Tuning the mean nearest-neighbour distance of AlGa2As3 (Imm2) through the biaxial strain in the (001) plane

The task is to find the biaxial strain in the (001) plane at which AlGa2As3 (Imm2) has a mean nearest-neighbour distance of 2.452 Å, to within 0.001 Å, using calculations with GFN1-xTB in tblite 0.8.0. You are limited to the settings -2, -1, 0, +1 and +2 %, and no runs can be made at values in between.

A first run at 0 % gives a value of 2.445 Å.

Our current result is too low, and we know that stretching a crystal usually moves its atoms apart. This tells us which side of the range to search, and the next run, with +2 %, gives 2.460 Å.

If we draw a straight line through the two most recent results, it meets the target near +0.9 %. We therefore run at +1 %, the closest setting we can use, and get 2.452 Å.

At +1 % the result of 2.452 Å lies within the tolerance, and after three runs the search is complete.